Finding the strain along [111] under uniaxial stress that gives GaN (zinc blende) the volume per atom we want

The question here is at which strain along [111] under uniaxial stress the volume per atom of GaN (zinc blende) reaches 11.51 Å³, within 0.01 Å³. We'll answer it with Tersoff calculations in LAMMPS. We can only run it at 0, +0.75, +1.5 and +2.25 %, so those are the settings to pick from.

At 0 %, the result is 11.38 Å³.

We know that stretching a crystal usually gives it more volume. With the current value too low, the sensible next step is +0.75 %, and that gives 11.42 Å³.

The linear estimate from the last two runs puts the target at about +2.44 %. At +2.25 %, the nearest option, we get 11.51 Å³.

This is close enough to 11.51 Å³, within the tolerance, so the search is done after three runs.